This section asks which share of Ge replaced by C gives Si3Ge (R-3) a density of 2.93 g/cm³, within 0.02 g/cm³, and answers it with PBE calculations in GPAW. Calculations can be done at 0, 25, 50, 75 and 100 % and at no other setting.

The first run, at 75 %, gives 3.10 g/cm³.

This is too high, and one run does not show which way to go, so a second run is made at 25 %. It gives 3.33 g/cm³.

The wrong direction was taken in the last step, so 100 %, on the other side, is tried next. It yields 2.93 g/cm³.

This is within the tolerance, and the search ends.